## Finding the share of Zn replaced by Be at which ZnS (zinc blende) reaches a target density

At which share of Zn replaced by Be the density of ZnS (zinc blende) comes to 3.512 g/cm³, within 0.090 g/cm³, is settled here by calculations with PET-OMAD-S in UPET. Only the settings 0, 25, 50, 75 and 100 % were available for the runs.

A first run is made at 0 % and gives 4.208 g/cm³. A value that is too high at an end of the range leaves just one direction to go. So the search moves to 50 %. This run gives 3.470 g/cm³.

This is within the tolerance, so the search ends here. Exactly 3.512 g/cm³ would follow, by interpolation between the runs, at about 47.2 %.